**Finding the shear strain between [110] and [001] that gives Si (diamond) a target mean nearest-neighbour distance**

For Si (diamond), I want the shear strain between [110] and [001] that puts the mean nearest-neighbour distance at 2.3423 Å, within 0.0010 Å. The runs use Tersoff in LAMMPS. I could only run the calculations at 0, +1.8, +3.6 and +5.4 %.

I start at 0 %, which gives 2.3508 Å.

At the extreme setting used first, the computed value is too high. The remaining settings lie on a single side, and +1.8 % is taken next. It gives 2.3418 Å.

With this, the search is done. The result is within the tolerance, and it took two runs.